In this example, runs with PBEsol in GPAW 26.7.0 are made at different settings of biaxial strain in its plane until the ionisation energy of Zr4Se3S5 (single layer) lies within 0.010 eV of 6.060 eV. The admissible settings are 0, +0.8, +1.6 and +3.2 %, and no values between them are computed.

Starting at 0 %, the calculation gives 5.926 eV.

An extreme setting was used first, and the value it produced is below the target. Because no setting lies further out, the search proceeds inward to +1.6 %, which gives 6.057 eV.

This meets the target of 6.060 eV within the tolerance. The search is complete.